We want to find, among 10 crystals that contain arsenic, one with a band gap of 0.64 eV, give or take 0.05 eV. Candidates are calculated one after another with PBEsol in the unnamed code. The following table lists the candidates together with their mean atomic mass, known beforehand.

```
candidate	structure	mean atomic mass (u)
ZrTiCo2As2	P-4m2	67.8
In2AsP	Pm	83.9
AlGa3In2SbAs5	Cm	80.2
AlGa3As2P2	Cm	56.0
GaAl3As4	Pm-3m	56.3
Mg3Pt3As4	P-43m	95.8
RbKAs2F12	P-1	31.4
Al2Ga3InAs2N4	P1	48.7
Al5As4P	Imm2	46.6
Ga4In4Bi4SbAs3	R3m	120.0
```

Among crystals that contain arsenic, a higher mean atomic mass has mostly gone with a smaller band gap in earlier results. We use this to choose the next candidate.

We start with In2AsP, which gives 0.00 eV.

This is below the target, so we move to a crystal with a lower mean atomic mass, namely ZrTiCo2As2 (67.8 u), which gives 1.13 eV.

The linear estimate from the last two results is a mean atomic mass of about 74.8 u. The closest remaining candidate is AlGa3In2SbAs5, at 80.2 u, which gives 0.00 eV.

We have stopped the search here. The closest value we found was 1.13 eV, for ZrTiCo2As2, whereas the results to date and the guiding rule put the mean atomic mass of the wanted crystal between 67.8 u and 80.2 u. None of the candidates not yet tried lies within that window.